This brief searches 12 crystals that contain phosphorus for one whose Young's modulus is 127 GPa, to within 9 GPa. Each candidate is calculated in turn with PET-MAD-S 1.6+D3(BJ), using UPET. Below, the formation energy of each candidate is given as found in earlier calculations.

```
candidate     structure  formation energy (eV/atom)
AsP5                 Cm                      0.0383
In2SbP            P-4m2                     −0.2308
Al2PN              P3m1                     −0.8585
In3AsP2              Cm                     −0.3541
Ga3CuAsPTe2  I2_12_12_1                     −0.3826
IrPS             Pmn2_1                     −0.8903
Ga3In3Sb2P4          Cm                     −0.3028
AlGa3In3P7          R3m                     −0.4434
AlBPN              P3m1                     −0.8815
In7P6N             Imm2                     −0.2797
AlGa4P5             I-4                     −0.5580
Al5SbAs3P           R3m                     −0.5091
```

Earlier results indicate that, for crystals that contain phosphorus, the Young's modulus is mostly lower where the formation energy is higher. The choice of candidates follows this pattern. The first candidate is IrPS, and its Young's modulus comes out as 283 GPa. Since the value is too high, we turn to In3AsP2, with a higher formation energy of −0.3541 eV/atom. The result is 75 GPa. Next comes Al5SbAs3P, whose formation energy of −0.5091 eV/atom is closest to the linear estimate of −0.4882 eV/atom. Its result is 95 GPa. A linear estimate based on the last two results points to a formation energy of about −0.7571 eV/atom, and Al2PN, the nearest remaining candidate at −0.8585 eV/atom, yields 163 GPa. Too high. A higher formation energy should help, so AlGa4P5 (−0.5580 eV/atom) comes next and yields 124 GPa. The result is close enough to 127 GPa, so this crystal is the one the search was looking for.